Calculations with PBEsol in VASP were used to establish at which pressure the lattice parameter c of Mg3SbP (P3m1) comes to 6.745 Å, with a tolerance of 0.010 Å. Only the settings 0, 2, 4 and 6 GPa can be used for the runs.

An initial calculation at 0 GPa resulted in 6.846 Å. Because pressure usually shortens the lattice parameters, a result that is too high indicates on which side the next setting lies. 4 GPa was therefore run, giving 6.665 Å. A linear estimate from the last two results places the target near 2.2 GPa. The closest available setting is 2 GPa, which gave 6.748 Å. This is within the tolerance of the target, and the search was ended after three runs.